This section determines the thickness of a film with (10-10) faces at which the minimum direct gap of HgTe (wurtzite) reaches 0.49 eV, within 0.04 eV, using PBE calculations in SIESTA 5.4.2. The crystal structures were relaxed beforehand with PBEsol. Runs can be carried out at 4, 8, 12 and 15.9 Å, and at no other setting.

A first calculation at 4 Å yields 1.36 eV. The value from the first run, made at the end of the available range, is too high. The search accordingly moves to the settings that remain on one side, beginning with 12 Å, which gives 0.70 eV.

The direction was correct but the change too small. A run further on, at 15.9 Å, yields 0.49 eV. This is within the tolerance, and the search ends after three runs.